Which pressure gives Be4I5Br3 (P1) a band gap of 5.19 eV, within 0.02 eV? Runs with HSE06@PBE in GPAW are used to find it. Geometries were taken from an r2SCAN+D3(BJ) relaxation done beforehand. Runs are available only at 0, 0.5, 1 and 1.5 GPa.

Starting at 1.5 GPa, the calculation gives 4.90 eV. The starting setting was the most extreme one available. Its value fell short of the target. Settings on the far side do not exist, so the search moved the other way. With 1 GPa, the value is 5.04 eV. From a straight line through the last two runs, the target lies at about 0.46 GPa. At 0.5 GPa, the nearest setting, the result is 5.19 eV. This value lies close enough to the target of 5.19 eV. The search is complete.